Among 13 point defects in crystals that contain cobalt, the aim is to find one whose substitution energy is 0.582 eV, within 0.100 eV. Each candidate is calculated in turn with r2SCAN using the unnamed code. The following values of change in volume per atom come from earlier calculations on the candidates.

| candidate | crystal structure | defect | change in volume (%) |
|---|---|---|---|
| GaFeCo2 | Heusler | Ge-doped, cell of 32 atoms | 0.039 |
| CoPdO2 | R-3m | Cu-doped, cell of 28 atoms | -0.668 |
| Al3Co | P4/mmm | Zn-doped, cell of 32 atoms | 1.130 |
| ThCoSn | P-62m | Al-doped, cell of 27 atoms | -1.059 |
| CoCu2SnS4 | I-42m | Cr-doped, cell of 32 atoms | 1.040 |
| HfCo4Ge6 | I-42m | Zn-doped, cell of 33 atoms | -0.520 |
| TaCo2 | cubic Laves | Ru-doped, cell of 24 atoms | 1.430 |
| Ti4Co7Ge6 | Im-3m | Ga-doped, cell of 34 atoms | -0.021 |
| AlFeCo2 | Heusler | Cd-doped, cell of 32 atoms | 1.874 |
| AlCo | CsCl type | Pb-doped, cell of 32 atoms | 3.076 |
| TiCoSi | P-62m | Bi-doped, cell of 27 atoms | 3.901 |
| MnAlCo2 | Heusler | Fe-doped, cell of 32 atoms | -0.037 |
| Hf4Co7Ge6 | Im-3m | Ti-doped, cell of 34 atoms | -0.855 |

Earlier results for point defects in crystals that contain cobalt show that those with a larger change in volume per atom mostly have a higher substitution energy. This guides the choice of the next candidate.

First, Ru-doped TaCo2 is calculated. Its substitution energy is -0.093 eV. The result is below the target. The next candidate, Pb-doped AlCo, has a larger change in volume per atom of 3.076 % and gives 4.124 eV. A straight line through the last two results puts the target at a change in volume per atom of about 1.693 %. Among the crystals left, Cd-doped AlFeCo2 comes nearest, at 1.874 %, and gives 2.919 eV. The search ended without a match. Judging by the results so far and the rule that guided the search, the wanted crystal should have a change in volume per atom between 1.430 % and 1.874 %, but none of the untried candidates falls in that range. The closest result was that of Ru-doped TaCo2, at -0.093 eV.